Screening crystals of space group Amm2 by effective electron mass

Which of 13 crystals of space group Amm2 has an effective electron mass of 0.211 mₑ, within 0.040 mₑ? Candidates are calculated one at a time with LDA using SIESTA 5.4.2.

The table below lists the band gap of each candidate. These values come from earlier calculations.

| candidate | band gap (eV) |
|---|---|
| MgZn2CdO4 | 0.78 |
| Zr3HfO8 | 3.96 |
| Zr3GeO8 | 2.39 |
| BaCaZr2O6 | 3.26 |
| MgZnSn4O10 | 1.26 |
| Zr3TiO8 | 2.70 |
| GePN3 | 0.38 |
| Ba2ZrTiO6 | 2.63 |
| MgCd3Se2S2 | 1.19 |
| SrCaTi2O6 | 1.94 |
| Zn4Te2SeS | 1.08 |
| Mg7PbTe2Se6 | 1.85 |
| MgZr4ZnO10 | 4.18 |

Earlier results for crystals of space group Amm2 show a trend. Those with a larger band gap mostly have a larger effective electron mass. This trend guides the choice of candidates. For SrCaTi2O6, the first candidate, the effective electron mass is 0.551 mₑ. The last result is too high. A smaller band gap should help, so Zn4Te2SeS (1.08 eV) is calculated. It gives 0.111 mₑ. A straight line through the last two results puts the target at a band gap of about 1.28 eV. Of the crystals left, MgZnSn4O10 comes nearest, with 1.26 eV. It gives 0.238 mₑ. This matches the target of 0.211 mₑ within the tolerance. The search ends with this crystal.